**Selecting a crystal by its density from among crystals that contain ruthenium**

The task is to find, among 8 crystals that contain ruthenium, a crystal with a density of 17.1 g/cm³, within 0.2 g/cm³. Candidates are calculated one after another with PET-OMat-S in UPET 0.3.1.

The following table gives the known mean atomic mass of every candidate.

| candidate | mean atomic mass (u) |
|---|---|
| Mg2Ni4RhRuC2 (I4/mmm) | 51.14 |
| Al3CoNiRu (P3m1) | 49.94 |
| HfNbRuN3 (P3m1) | 69.08 |
| IrRu (P4/mmm) | 146.64 |
| Al6CoNiRu (Imm2) | 42.29 |
| Ti3Al3Ru2 (Pmm2) | 53.34 |
| Sc2Co3Ru3C2 (P-4m2) | 59.39 |
| NiRu3Si8 (Pm-3m) | 48.88 |

The choice is guided by earlier results for crystals that contain ruthenium, which show that those with a higher mean atomic mass mostly have a higher density. Starting with Mg2Ni4RhRuC2, the density is found to be 7.2 g/cm³. Too low. We move to a higher mean atomic mass and take IrRu, whose mean atomic mass is 146.64 u. The result is 17.2 g/cm³. This crystal is therefore the one that was sought, and the search ends here.